The task is to find the pressure that gives AlAs (wurtzite) a shortest interatomic distance of 2.488 Å. The result may differ from the target by 0.005 Å. Each run uses PBE in the unnamed code. The only settings that can be computed are -2, -1, 0, 1.8, 4.2, 9, 18, 30, 45 and 60 GPa.

The first setting tried is 0 GPa. The calculation gives 2.478 Å. The last value was too low. It is known that pressure usually brings the atoms closer together. We therefore try -2 GPa. With this setting the result is 2.504 Å. A straight line through the two latest runs suggests about -0.8 GPa. The run is made at -1 GPa, the closest available setting. It gives 2.490 Å. This value is close enough to 2.488 Å. The search ends after three runs.